This section searches for the biaxial strain in the (0001) plane at which TiNiO3 (R3c) has a mean nearest-neighbour distance of 1.8921 Å, within 0.0010 Å. The runs use PET-OMat-S in UPET 0.3.1. At present, the runs are limited to -2, -1, 0, +1 and +2 %.

The first run, at 0 %, gives 1.9016 Å. It is known that stretching a crystal usually moves its atoms apart. With the current value too high, the next setting is -1 %, and it gives 1.8951 Å. Still short of the target, though in the right direction. Going on to -2 % gives 1.8887 Å. The search ends without a match. Results for the neighbouring settings -2 % and -1 % enclose the target of 1.8921 Å, yet both fall outside the tolerance. Of the two, -1 % comes closest, at 1.8951 Å. Linear interpolation places the target at about -1.5 %.